Among 11 films with (11-20) faces that contain sulfur, the task is to find one with an electron affinity of 2.0 eV, within 0.1 eV. The electron affinity is calculated with PBEsol in Quantum ESPRESSO, one candidate at a time. For each candidate, the band gap has been calculated before. These values are collected in the table below.

| candidate | crystal structure | film | band gap (eV) |
|---|---|---|---|
| Li2In2TeS3(11-20) | – | 8 Å, Te at the surface | 1.885 |
| CdZnS2(11-20) | – | 8 Å, S at the surface | 2.132 |
| MgZn3HgS5(11-20) | R3m | 5.8 Å | 2.027 |
| Be3HgSe2S2(11-20) | R3m | 5.5 Å | 1.486 |
| MnHgSeS(11-20) | P3m1 | 4.1 Å | 0.539 |
| SrCa4S5(11-20) | R-3m | 4.0 Å | 2.873 |
| LiScS2(11-20) | P-6m2 | 8.7 Å | 1.539 |
| GeSnTeS(11-20) | R3m | 8.2 Å | 0.651 |
| CdHg2S3(11-20) | P3m1 | 6.2 Å | 1.080 |
| Sn2Pb3Se4S(11-20) | R3m | 6.4 Å | 0.293 |
| Hg3Te2S(11-20) | P3m1 | 6.7 Å | 0.728 |

The selection is guided by a trend seen in earlier results for films with (11-20) faces that contain sulfur: a larger band gap mostly comes with a smaller electron affinity.

We start with Li2In2TeS3(11-20), which gives 4.0 eV. The result is above the target. We therefore move to a crystal with a larger band gap, namely CdZnS2(11-20) (2.132 eV), which gives 4.0 eV. This is too high, so the next candidate has a larger band gap: SrCa4S5(11-20), whose band gap is 2.873 eV. It gives 2.0 eV. With this result, the search for a crystal near 2.0 eV is complete.